Sought here is the thickness of a film with (11-20) faces at which GaAlN2 (P3m1) attains an electron affinity of 3.425 eV, within 0.020 eV, as calculated with PBE in GPAW. Structural relaxation preceded the calculations and was done with PBEsol. Only the following settings are available for the runs: 4.7, 6.3, 7.9 and 9.4 Å.

The search begins at 4.7 Å, which gives 3.786 eV. Because the opening run already used the outermost setting and came out too high, the search could move in one direction only. The next run used 7.9 Å, with the result 3.481 eV.

At 9.4 Å, beyond the last setting in the same direction, the result is 3.415 eV. Since the result falls within the tolerance of the target, the search ends.